# Target Debye temperature in crystals that contain gallium

Goal: a Debye temperature of 574.45 K, within 10.00 K, among 10 crystals that contain gallium. Method PET-OMAD-S+D3(BJ), program UPET 0.3.1, one crystal per run. Mean atomic mass of each candidate, already known:

| candidate | structure | mean atomic mass (u) |
|---|---|---|
| Y2ScGaN4 | P2/m | 44 |
| Sc3Ga2N5 | C2/m | 34 |
| ScGa2In3P6 | Cm | 60 |
| ScAl4GaIn2N8 | Cm | 35 |
| Al3GaSbAs2P | Pm | 57 |
| Al3GaIn2Sb2As4 | C2 | 77 |
| AlGaInN3 | P3m1 | 42 |
| Zn3GaBN4 | Cc | 37 |
| Ga3In2P5 | R3m | 59 |
| Ga5In2P7 | R3m | 57 |

For crystals that contain gallium, earlier results give a trend: where the mean atomic mass is higher, the Debye temperature is mostly lower. The choice of candidates follows this.

The first candidate, Ga5In2P7, gives 351.48 K. This is too low, so the next candidate has a lower mean atomic mass: Zn3GaBN4, with 37 u. It gives 353.76 K. Below target, so lower mean atomic mass next: Sc3Ga2N5, mean atomic mass 34 u, gives 760.25 K. Linear estimate puts the mean atomic mass at about 35 u, so ScAl4GaIn2N8 (35 u) is next. It gives 569.11 K. Accepted as the crystal looked for. Total: four runs.